# A crystal with the wanted elastic constant C11, picked from crystals that contain nitrogen

Task: among 14 crystals that contain nitrogen, find one with an elastic constant C11 of 165 GPa to within 20 GPa. Candidates are calculated one after another with AM05 in SIESTA.

Each candidate's formation energy is known from previous calculations and listed below.

```
candidate	structure	formation energy (eV/atom)
Li2GeN2	I4/mmm	-0.170
InN	zinc blende	-0.070
TaN	WC type	-1.471
Li2SiN2	I4/mmm	-0.410
AlN	wurtzite	-1.495
NbN	rock salt	-1.291
SrGeN2	P4/nmm	-0.582
ZnSiN2	P3m1	-0.729
MgGeN2	R3m	-0.464
HfN	rock salt	-2.056
ScAlN2	R-3m	-1.779
WMoN2	P3m1	-0.346
MgSnN2	R3m	-0.326
KLaBrN	R3m	-1.465
```

Earlier results for crystals that contain nitrogen show that those with a higher formation energy mostly have a lower elastic constant C11, which helps pick the next candidate.

The first run is TaN, giving 678 GPa.

Since the value exceeds the target, the next candidate is InN, whose formation energy is higher at -0.070 eV/atom. Its result is 157 GPa.

Good enough. InN comes out at 157 GPa, so we stop here after two runs.